The aim is to determine the biaxial strain in the (100) plane at which the in-plane stress of Si2GeO6 (C222) reaches −1.62 GPa to within 0.30 GPa. The question is addressed through calculations with SevenNet-0 in SevenNet. Runs were possible at -2, -1, +1 and +2 % only, and the discussion below is confined to these settings.

Beginning at −2 %, the first run returns −3.33 GPa.

At −1 %, the calculation gives −1.67 GPa. This setting was selected because the preceding value was too low and because more stretching needs more tensile stress.

With −1.67 GPa at −1 %, the target of −1.62 GPa is met, and the search ends after two runs.